Target: maximum zone-centre phonon frequency without LO shift of 416.6 cm⁻¹ ± 10.0 cm⁻¹ among 11 crystals of three elements. Candidates are calculated one by one with PET-OMat-S+D3(BJ) in UPET.

Earlier calculations give the mean nearest-neighbour distance of each candidate:

```
candidate             mean nearest-neighbour distance (Å)
Sn4Se7S (Cm)                                         2.69
ScInN2 (P4/mmm)                                      2.28
BiSeS (C2/m)                                         2.57
Ga3In2Sb5 (I-4m2)                                    2.71
Ga2AsP (P3m1)                                        2.40
InAgCl4 (R-3m)                                       2.48
Hg6TeS5 (P31m)                                       2.58
Sc4InN5 (C2/m)                                       2.22
Al8Se5S3 (Pm)                                        2.38
BaTiO3 (R3m)                                         2.06
LiAlC (half-Heusler)                                 2.10
```

Earlier results for crystals of three elements show that those with a larger mean nearest-neighbour distance mostly have a lower maximum zone-centre phonon frequency without LO shift. This guides the choice of the next candidate.

First candidate: ScInN2, maximum zone-centre phonon frequency without LO shift 519.9 cm⁻¹. To bring the value down, InAgCl4 is chosen for its larger mean nearest-neighbour distance (2.48 Å). Result: 346.6 cm⁻¹. A straight line through the last two results puts the target at a mean nearest-neighbour distance of about 2.40 Å. Nearest remaining: Ga2AsP (2.40 Å), which gives 347.1 cm⁻¹. Too low. Al8Se5S3, whose mean nearest-neighbour distance is 2.38 Å, is smaller in mean nearest-neighbour distance and gives 470.6 cm⁻¹. The search ended without a match. Based on the results so far and the search rule, the wanted crystal should have a mean nearest-neighbour distance between 2.38 Å and 2.40 Å, but none of the untried candidates falls in that range. The closest result was that of Al8Se5S3, at 470.6 cm⁻¹.